Calculations with PBE, run in VASP, are used to find the share of Ca replaced by Mg at which CaF2 (fluorite) has a lattice parameter a of 5.12 Å to within 0.03 Å. The choice of setting is confined to 0, 25, 50, 75 and 100 %.

The first run, at 50 %, gives 5.26 Å.

The value is too high. With only one run the direction is unknown, so a second run follows at 25 %, giving 5.39 Å.

From the last two runs, a linear estimate places the target at roughly 77 %. The run at 75 %, the nearest setting, yields 5.13 Å.

The result is close enough to the target, and no further runs are needed.